We looked for a crystal with a transverse speed of sound of 2.428 km/s, within 0.060 km/s, among 10 crystals of space group P3m1. Each candidate was calculated in turn with PET-MAD-S 1.6 in UPET 0.3.1.

The volume per atom of each candidate was known from earlier calculations and is listed in the following table.

| candidate | volume per atom (Å³) |
|---|---|
| MgCu5Se3S3 | 19.489 |
| Si4Ge5Sn3 | 24.835 |
| GaIn5P6 | 24.807 |
| Hf3TiAl2C2 | 15.759 |
| In4SbAs2P | 29.224 |
| SiSnC | 17.299 |
| HfMoSi | 17.725 |
| Al2GaSbP2 | 23.090 |
| SiGeSn2 | 28.183 |
| AlWCN | 11.724 |

Earlier results for crystals of space group P3m1 had shown that those with a larger volume per atom mostly had a lower transverse speed of sound, and this guided the choice.

The first crystal calculated was Si4Ge5Sn3. Its transverse speed of sound came out at 2.767 km/s. Since the result was too high, the search moved to SiGeSn2, a crystal with a larger volume per atom of 28.183 Å³. Its value was 2.397 km/s. The crystal examined last was accordingly the one being looked for.